For Co3IrSi3Ge (R3), we look for the pressure that gives a maximum zone-centre phonon frequency without LO shift of 423.14 cm⁻¹, to within 0.90 cm⁻¹. Each run is a PBEsol calculation in VASP. We can carry out runs at 0, 1.5, 3, 4.5 and 6 GPa and at no other settings.

At 1.5 GPa, the starting point, the result is 413.83 cm⁻¹. The value is too low, but from one run we cannot tell the direction. So we try 0 GPa, which gives 409.42 cm⁻¹.

A straight line through the last two runs reaches the target at about 4.7 GPa. The nearest setting available is 4.5 GPa, which gives 422.60 cm⁻¹. This is within the tolerance, and the search ends here after three runs.

To keep track of the procedure, the table below shows every run in turn, from the first to the last.

\begin{tabular}{lr}
\hline
pressure (GPa) & max. phonon at Γ, no LO shift (cm⁻¹) \\
\hline
1.5 & 413.83 \\
0 & 409.42 \\
4.5 & 422.60 \\
\hline
\end{tabular}